One at a time, 16 crystals of the CsCl type are examined with PET-MAD-S 1.6 in UPET to find a crystal whose elastic constant C12 comes to 65.21 GPa, within 4.00 GPa.

Earlier calculations provide the volume per atom of each candidate, as listed below.

| candidate | volume per atom (Å³) |
|---|---|
| CdAg | 18.765 |
| KBr | 31.638 |
| LaAg | 27.347 |
| GaRu | 13.476 |
| YCd | 26.107 |
| TiRu | 14.517 |
| MgAu | 17.621 |
| MgNi | 13.619 |
| LaZn | 26.225 |
| YAl | 23.434 |
| YHg | 25.652 |
| TiOs | 14.739 |
| CuHg | 16.204 |
| ScRu | 16.306 |
| CaLi | 31.618 |
| ZnIn | 20.207 |

Previous results for crystals of the CsCl type reveal that the volume per atom and the elastic constant C12 tend to move in opposite directions, those with a larger volume per atom mostly having a lower elastic constant C12. This helps to narrow the search.

The first candidate is CaLi, whose elastic constant C12 comes out as 11.60 GPa.

The last result lies below the target, which points to a crystal with a smaller volume per atom. YAl, at 23.434 Å³, produces 47.30 GPa.

The target should lie near a volume per atom of 19.328 Å³, by a straight line through the last two results. CdAg has 18.765 Å³, the nearest value left. The calculation gives 74.20 GPa.

A linear estimate from the last two results gives a volume per atom of about 20.325 Å³. ZnIn is nearest among those left. Its volume per atom is 20.207 Å³, and it gives 65.32 GPa.

With this value close to 65.21 GPa, the search has found its crystal after four runs.